Among 13 crystals that contain indium, I looked for one with a volume per atom of 29.668 Å³ within 0.700 Å³, calculating the volume per atom with LDA in VASP 6.6.1 for one candidate at a time. For all candidates the mean atomic mass is available beforehand. I list it in the following table.

```
candidate    structure  mean atomic mass (u)
YScIn2N4          P2/m                    52
GaIn2P3             Cm                    65
InAuSn              Cm                   144
Al3InSb4           R3m                    85
ScGaIn2O6           R3                    44
AlGaInAs3           Cm                    73
In4BiSb3          I4mm                   129
In5AsP4            R3m                    77
In4As3N           Amm2                    87
Al5InAs6          C222                    58
Sc3InO6             Cm                    35
In4AsP3           Pmm2                    78
GaIn3Te2Se2       P3m1                   103
```

I chose candidates using a trend seen in earlier results for crystals that contain indium: those with a higher mean atomic mass mostly also have a larger volume per atom.

The first candidate was In5AsP4, for which I obtained a volume per atom of 25.315 Å³. The result lies below the target, which calls for a higher mean atomic mass. I took GaIn3Te2Se2, at 103 u, and its calculation gave 29.715 Å³. This matches the target of 29.668 Å³ within the tolerance, so the search ended here after two runs.